This search looks for the biaxial strain in the (100) plane that brings the volume per atom of TaP (I4_1md) to 15.73 Å³ within 0.05 Å³. All runs use PBEsol in VASP 6.6.1. The available settings are -3, -1.5, 0, +1.5 and +3 %, and runs at settings in between are not possible.

The search begins at 0 %, which gives 15.47 Å³.

The value so far is too low. Because stretching a crystal usually gives it more volume, the next run uses +3 %, which gives 16.01 Å³.

Next, +1.5 % is chosen as the setting nearest to +1.4 %, where a straight line through the last two runs meets the target. It gives 15.73 Å³.

Here the result falls within the tolerance around the target 15.73 Å³, and the search ends.